To find the strain along [100] under uniaxial stress for which the volume per atom of Si3Ge (C2/m) is 22.332 Å³ (within 0.020 Å³), I ran a series of GFN1-xTB calculations in tblite. Only -1.5, -0.75, 0, +0.75 and +1.5 % can be used as settings.

A first run at 0 % results in 22.504 Å³. The value so far is too high. Since stretching a crystal usually gives it more volume, I moved to -0.75 %, which gave 22.416 Å³. A straight line through the last two runs reaches the target at about -1.47 %. The nearest available setting is -1.5 %, which gives 22.329 Å³. This is within the tolerance of the target, so I stopped the search here.